At which biaxial strain in the (001) plane does the density of GeSnO2 (P4mm) come to 5.82 g/cm³, within 0.02 g/cm³? I tried to answer this with rVV10 calculations in VASP. I could only run the calculations at -4.5, -3, -1.5 and 0 %, so the answer has to come from those settings.

I started at 0 % and got 5.52 g/cm³. So far the value was too low. It is well established that stretching a crystal usually lowers its density, so the next setting to try was -1.5 %, and it gave 5.62 g/cm³. A straight line through the last two runs reaches the target at about -4.5 %. The nearest setting available is -4.5 %, and it gives 5.83 g/cm³. Since this is within the tolerance, there was no need for another run.